This part concerns Bi2TeO6 (Cmce). Using r2SCAN calculations in VASP, I search for the pressure at which its refractive index at 193 nm is 2.590, give or take 0.008. I have set up calculations at 0, 3, 6 and 9 GPa only. Settings between these values are not possible.

My first calculation was at 0 GPa. The result is 2.426. First run: extreme setting, value too low. Remaining settings lie on one side. Run at 3 GPa gives 2.510. Drawing a straight line through the last two results, I estimate the target at roughly 5.9 GPa. I ran the closest available setting, 6 GPa, and got 2.517. The direction was right, but the step was too short. The next run, further on at 9 GPa, gives 2.594. This result lies within the tolerance, and I ended the search at this point.